# Screening crystals of two elements by Debye temperature

Among 9 crystals of two elements, the aim is to find one with a Debye temperature of 418 K, within 10 K, by calculating the Debye temperature with PBE in Quantum ESPRESSO 7.5 for one candidate after another.

Values of the volume per atom for all candidates are available from earlier calculations and appear below.

```
candidate             volume per atom (Å³)
SnO2 (P3_121)                       18.301
CdSe (wurtzite)                     29.866
CuAu (P4/mmm)                       14.956
FeNi3 (Cu3Au type)                  11.149
BePd (CsCl type)                    11.337
KF (rock salt)                      19.730
YHg (CsCl type)                     25.878
SiGe (P-6m2)                        21.936
Al2Pd (antifluorite)                17.494
```

Among crystals of two elements, a larger volume per atom has mostly gone with a lower Debye temperature in earlier results, and this guides the search. The search starts with CdSe, which gives 179 K. The value falls short, so the choice falls on a smaller volume per atom: SnO2 (18.301 Å³) yields 152 K. With SnO2, the result moved further from the target, against the guide, so the volume per atom alone does not settle the matter. The search goes on. With the result below the target, FeNi3 is chosen for its smaller volume per atom of 11.149 Å³. It gives 503 K. Taking a straight line through the last two results, a volume per atom of about 12.881 Å³ should meet the target. This makes BePd, at 11.337 Å³, the next choice, and it gives 413 K. The crystal thus meets the target within the tolerance, and the search ended.